The aim is to find the pressure at which LiAgSi2B2 (P-3m1) has a volume per atom of 13.116 Å³, to within 0.050 Å³. The runs use MACE-MPA-0 in MACE. We can only run the calculations at 0, 1.5, 3, 4.5 and 6 GPa.

The search opens with a run at 0 GPa, which gives 13.390 Å³.
The current value is too high. From physics, pressure lowers the volume per atom. That points us to 1.5 GPa, and the run gives 13.110 Å³.
This is within the tolerance, so the search ends here.
Interpolation between the runs puts the exact value of 13.116 Å³ at roughly 1.47 GPa.